### Which of the crystals of three elements has the wanted maximum zone-centre phonon frequency without LO shift

Which of 11 crystals of three elements has a maximum zone-centre phonon frequency without LO shift of 337.2 cm⁻¹, within 20.0 cm⁻¹? The maximum zone-centre phonon frequency without LO shift is calculated for one candidate at a time. The calculations use PET-MAD-S 1.6 in UPET. We start from known values. Earlier calculations give the mean nearest-neighbour distance of all candidates, listed here.

```json
[
  {"candidate": "Pb3TeS2", "structure": "P-3m1", "mean nearest-neighbour distance (Å)": 3.05},
  {"candidate": "CuAg5Sb2", "structure": "Pmm2", "mean nearest-neighbour distance (Å)": 2.91},
  {"candidate": "Li3BiO4", "structure": "Pmn2_1", "mean nearest-neighbour distance (Å)": 1.96},
  {"candidate": "AgAu2Sb2", "structure": "I4/mmm", "mean nearest-neighbour distance (Å)": 2.91},
  {"candidate": "YPd2Si2", "structure": "I4/mmm", "mean nearest-neighbour distance (Å)": 2.53},
  {"candidate": "InAgAu", "structure": "half-Heusler", "mean nearest-neighbour distance (Å)": 2.79},
  {"candidate": "Li4AgBr5", "structure": "I4/mmm", "mean nearest-neighbour distance (Å)": 2.72},
  {"candidate": "Zr8Si7Ge", "structure": "C2/m", "mean nearest-neighbour distance (Å)": 2.70},
  {"candidate": "HfSO", "structure": "P2_13", "mean nearest-neighbour distance (Å)": 2.24},
  {"candidate": "ZrHf4N5", "structure": "R-3m", "mean nearest-neighbour distance (Å)": 2.26},
  {"candidate": "CaZnO2", "structure": "P-4m2", "mean nearest-neighbour distance (Å)": 2.06}
]
```

The choice is guided by earlier results. In crystals of three elements, the mean nearest-neighbour distance and the maximum zone-centre phonon frequency without LO shift mostly move in opposite directions. A larger mean nearest-neighbour distance points to a lower maximum zone-centre phonon frequency without LO shift. The first calculation is for Pb3TeS2. It gives a maximum zone-centre phonon frequency without LO shift of 211.0 cm⁻¹. The value is too low. The next crystal, Li4AgBr5, has a smaller mean nearest-neighbour distance: 2.72 Å. It gives 294.3 cm⁻¹. Draw a straight line through the last two results. It reaches the target near a mean nearest-neighbour distance of 2.55 Å. The closest remaining candidate is YPd2Si2, with 2.53 Å. Its result is 449.3 cm⁻¹. A straight line through the last two results puts the target at a mean nearest-neighbour distance of about 2.67 Å. Among the crystals left, Zr8Si7Ge comes nearest, at 2.70 Å. It gives 371.3 cm⁻¹. The search ends here without a match. The results so far and the guiding rule place the wanted mean nearest-neighbour distance between 2.70 Å and 2.72 Å. No untried candidate falls in that range. The closest result came from Zr8Si7Ge, with 371.3 cm⁻¹.